The question here is which pressure brings the band gap of SnS2 (CdI2 type) to 1.55 eV, within 0.03 eV. I ran G0W0@PBE in ABINIT 10.8.3 to find it. The geometries come from an earlier relaxation with PBE+D3(BJ). The available runs cover 0, 1.5, 3, 4.5 and 6 GPa and nothing in between.

Starting at 0 GPa, I obtain 2.07 eV. My first run used a setting at one end of the available range, and the value came out too high. That left only the settings on one side. I ran 3 GPa next, and it gave 1.67 eV.

Drawing a straight line through the last two results puts the target at about 3.9 GPa. At 4.5 GPa, the nearest setting I can use, the result is 1.56 eV. That is close enough, so no further runs were needed.